# On the thickness of a film with (111) faces required for a prescribed work function of Cu (fcc)

The aim is to identify the thickness of a film with (111) faces for which Cu (fcc) exhibits a work function of 5.078 eV within 0.007 eV. The calculations employ PBEsol as implemented in PySCF 2.15.1. The available runs are restricted to settings of 6.2, 8.3, 10.3 and 12.4 Å.

The search starts at 8.3 Å and returns 4.968 eV. This value is too low, and since a single run does not indicate the direction of change, a second run is made at 10.3 Å. It gives 4.992 eV. Moving further in the same direction, a run at 12.4 Å is performed, giving 5.079 eV. The value thus meets the target of 5.078 eV within the stated tolerance, and the search ends here after three runs.